Finding the strain along [0001] under uniaxial stress that gives Si4SnC5 (P3m1) a prescribed density

At what strain along [0001] under uniaxial stress does the density of Si4SnC5 (P3m1) come to 4.175 g/cm³? A result within 0.006 g/cm³ is accepted, and each run is made with GFN1-xTB in tblite 0.8.0. The settings at which a calculation may be performed are restricted to -2, -1, 0, +1 and +2 %.

A starting value of 4.088 g/cm³ is obtained at +2 %. The next setting is fixed by the observation that stretching a crystal usually lowers its density. As the present value is too low, the run is made at +1 %. It gives 4.117 g/cm³. A straight line through the last two runs reaches the target at about -1.0 %. The nearest available setting is -1 %, which gives 4.174 g/cm³. This is within the tolerance, and the search is ended.